For 11 crystals of four elements, the effective electron mass is computed candidate by candidate with r2SCAN+rVV10 in VASP until one reaches 0.159 mₑ within 0.020 mₑ. Previously calculated minimum direct gaps for all candidates are as follows.

| candidate | minimum direct gap (eV) |
|---|---|
| Al2B4P3N3 (Amm2) | 1.55 |
| Hf2GeSnO8 (Immm) | 2.71 |
| GeBi2Sb2Se7 (P3m1) | 0.40 |
| NaTa2AgO6 (Amm2) | 2.68 |
| ZrHfGe2O8 (I-4m2) | 4.84 |
| SnPbSeS (Amm2) | 1.01 |
| MgCdPb2O4 (P4mm) | 1.98 |
| LiLuRhSb (F-43m) | 1.11 |
| SrSc2B2O7 (R32) | 4.82 |
| ZnPbTeSe (P3m1) | 1.58 |
| Pb8Te3Se4S (Pm) | 0.56 |

Earlier results for crystals of four elements show that a larger minimum direct gap mostly accompanies a larger effective electron mass. This trend guides the choice of candidates.

For NaTa2AgO6, the first candidate, the calculated effective electron mass is 0.424 mₑ. This is above the target, so the next candidate has a smaller minimum direct gap: GeBi2Sb2Se7, with a minimum direct gap of 0.40 eV. It gives 0.160 mₑ. This is the crystal that was sought, and the search ends.